### Which of the crystals that contain tellurium has the wanted maximum atomic spin moment

Among 15 crystals that contain tellurium, we look for one with a maximum atomic spin moment of 2.724 μB ± 0.300 μB. Candidates are calculated one by one with PBE in the unnamed code. Each candidate's mean nearest-neighbour distance, as found in earlier calculations, is given in the table.

| candidate | structure | mean nearest-neighbour distance (Å) |
|---|---|---|
| GdTlTeSe | R3m | 3.0965 |
| MnCdTe2 | R3m | 2.7707 |
| Na4MnTe2Cl2 | I4/mmm | 2.7618 |
| NiCu2Te3 | P-6m2 | 2.5267 |
| Eu2TeS | P4/mmm | 3.1175 |
| Sr2NiTeO6 | P4/mcc | 2.1103 |
| MnTe | R-3m | 2.8897 |
| Li4Nb3Mn3Te2O16 | Cm | 1.9575 |
| KFeTe2 | C2/c | 2.8101 |
| EuCdTeS | R3m | 2.9116 |
| CaFe2Te4 | I4_1/amd | 2.7302 |
| ReTe2 | Pa-3 | 2.7080 |
| MnTe2 | Pa-3 | 2.7537 |
| MnPtTe2 | P-3m1 | 2.8318 |
| ErTlTeSe | R3m | 3.0675 |

In earlier results for crystals that contain tellurium, mean nearest-neighbour distances and maximum atomic spin moments mostly rise together. A larger mean nearest-neighbour distance thus suggests a larger maximum atomic spin moment.

The search starts with MnTe, which gives 4.166 μB. The result is above the target. A smaller mean nearest-neighbour distance is needed, so ReTe2 (2.7080 Å) comes next and gives 0.509 μB. Linear estimate from the last two results: mean nearest-neighbour distance about 2.8181 Å. The nearest remaining candidate, KFeTe2 at 2.8101 Å, gives 2.891 μB. The search is over: this is the crystal sought. Total: three runs.